### Target density for AlCuAgPt (Pmmm): a search over pressure

The question addressed is which pressure gives AlCuAgPt (Pmmm) a density of 11.744 g/cm³ to within 0.030 g/cm³. The answer comes from a series of PET-MAD-S 1.6 calculations in UPET 0.3.1. No runs can be made between the listed settings, which are 0, 3, 6 and 9 GPa.

At 0 GPa, the starting point, the result is 11.318 g/cm³. The latest result is too low. The next setting is taken from the side indicated by the fact that pressure raises the density, so the search proceeds to 3 GPa, where the value is 11.548 g/cm³. The linear estimate from the last two runs is about 5.6 GPa. Taking the nearest available setting, 6 GPa, the calculation gives 11.762 g/cm³. The result is within the tolerance, so the workflow accepts it and stops the search.